The target was a minimum direct gap of 0.87 eV, with a tolerance of 0.10 eV, and the candidates were 11 crystals that contain gallium. Each run used PBEsol in Elk 10.4.9 and covered a single candidate. Before any runs were made, the mean atomic mass of every candidate was available, and the table listed it.

| candidate | mean atomic mass (u) |
|---|---|
| GaInP2 (R3m) | 61.6 |
| GaIn2P3 (I-4m2) | 65.4 |
| AlGa2As3 (Imm2) | 65.2 |
| Sr2VGaO6 (Fm-3m) | 39.2 |
| GaAl3N4 (P-43m) | 25.8 |
| GaIn2N3 (P-3m1) | 56.9 |
| GaAlN2 (P3m1) | 31.2 |
| GaInN2 (P-4m2) | 53.1 |
| GaAlN2 (R-3m) | 31.2 |
| GaP (R-3m) | 50.3 |
| AlGaSbP (Pmm2) | 62.4 |

Among crystals that contain gallium, earlier results showed that the minimum direct gap was mostly smaller where the mean atomic mass was higher. The search followed this trend. A first run was made for GaIn2P3, giving 0.76 eV. The last value fell short of the target, so AlGa2As3, with its lower mean atomic mass of 65.2 u, was calculated next, giving 0.81 eV. With the value inside the tolerance around the target of 0.87 eV, this crystal was the answer, found after two runs.